### Matching a required density within a set of crystals that contain carbon

Among 11 crystals that contain carbon, a crystal with a density of 11.1 g/cm³ (tolerance 0.3 g/cm³) was sought. Each candidate was calculated in turn with SevenNet-0 in SevenNet 0.13.0.

The mean atomic mass was known for each candidate in advance:

```
candidate        mean atomic mass (u)
Ti2CO6 (C222)                    22.6
Ta5NbC6 (P-6)                    89.1
Hf2TiCN2 (Imm2)                  74.1
WSiC2 (Cm)                       59.0
Sc3AlC (Pm-3m)                   34.8
YC2 (I4/mmm)                     37.6
Nb2CN (Pnnm)                     53.0
SiSn2C (R3m)                     69.4
In2CS (R3m)                      68.4
CsCSN (Pnma)                     47.7
WSi3C4 (P3m1)                    39.5
```

The candidates were ordered using a trend found in earlier results for crystals that contain carbon: those with a higher mean atomic mass mostly had a higher density.

Run one was done for Ti2CO6 and gave 2.4 g/cm³. Too low. The next candidate, Hf2TiCN2, had a higher mean atomic mass (74.1 u) and gave 10.9 g/cm³. The result met the target of 11.1 g/cm³ within the tolerance, so this was the crystal being sought.